Here the aim is to find, among 9 crystals of space group P3m1 that contain nitrogen, one with an effective hole mass of 0.176 mₑ, within 0.010 mₑ. The calculations use r2SCAN in VASP and cover one candidate at a time.

For each candidate, the minimum direct gap is already known from earlier calculations. The following table gives these values.

```
candidate  minimum direct gap (eV)
LaScAlN3                       0.9
Y3Sc2GaN6                      1.4
LaAlInN3                       1.0
Y3Sc2InN6                      1.4
In3BN4                         0.4
Y3Sc2BN6                       1.3
Y3Sc2AlN6                      1.4
YScGaN3                        2.2
Al5InN6                        1.9
```

For crystals of space group P3m1 that contain nitrogen, a larger minimum direct gap mostly goes with a larger effective hole mass. The search uses this as a guide.

First, Y3Sc2AlN6 is calculated. The result is 0.414 mₑ.

The value is too high. So the search moves to a smaller minimum direct gap. The next candidate is LaScAlN3 (0.9 eV), which gives 0.614 mₑ.

The value for LaScAlN3 does not follow the rule of thumb. It moved away from the target. Other factors besides the minimum direct gap matter. The search continues. To bring the value down toward the target, we move to a smaller minimum direct gap with In3BN4, whose minimum direct gap is 0.4 eV. Its result is 0.177 mₑ.

This crystal is the one sought. The search took three runs.